## Finding the pressure that gives KNa2Sb (Heusler) the wanted lattice thermal conductivity at 300 K

At what pressure does KNa2Sb (Heusler) reach a lattice thermal conductivity at 300 K of 2.45 W/(m K), within 0.20 W/(m K)? To find out, I run calculations with PBEsol in VASP. Runs are possible only at the following settings: 0, 1.5, 3 and 6 GPa.

Starting at 3 GPa, the calculation gives 2.85 W/(m K).

Too high so far. Since a single run gives no direction, a second one follows at 0 GPa, with 1.16 W/(m K).

With the target between the runs at 0 GPa and 3 GPa, the next one is at 1.5 GPa, giving 2.00 W/(m K).

The available settings do not allow a result within the tolerance of the target. The two neighbours 1.5 GPa and 3 GPa bracket the target of 2.45 W/(m K), but both miss it. The better of them is 3 GPa, with 2.85 W/(m K). Drawing a straight line between their results, the target is reached at about 2.3 GPa.